### Finding the right biaxial strain in the (10-10) plane for a chosen volume per atom in Ta2V3CN4 (P3m1)

At what biaxial strain in the (10-10) plane does the volume per atom of Ta2V3CN4 (P3m1) reach 9.752 Å³, to within 0.030 Å³? Calculations with PBE in VASP answer the question. The calculations can only be run at a fixed set of settings, however: -2.4, -1.2, 0, +1.2 and +2.4 %.

We begin at +2.4 %, which yields 10.117 Å³. So far the value is too high. Since stretching a crystal usually gives it more volume, the next setting to try is 0 %, which gives 9.765 Å³. That is within the tolerance, so the search stops here.